### Number of layers needed for a target minimum direct gap in GeS (Pnma)

Target: minimum direct gap of GeS (Pnma) at 1.952 eV ± 0.030 eV. Variable: number of layers. Method HSE03, program VASP. Geometry from a prior relaxation with rev-vdW-DF2. Runs are available only at 1, 2, 3 and 5 layers.

Start at 5 layers. Result: 1.730 eV. Result of the first run is below the target. That run already sat at the limit of the range, so the search can only move one way. 2 layers gives 1.941 eV. The result is close enough to 1.952 eV. Search ends.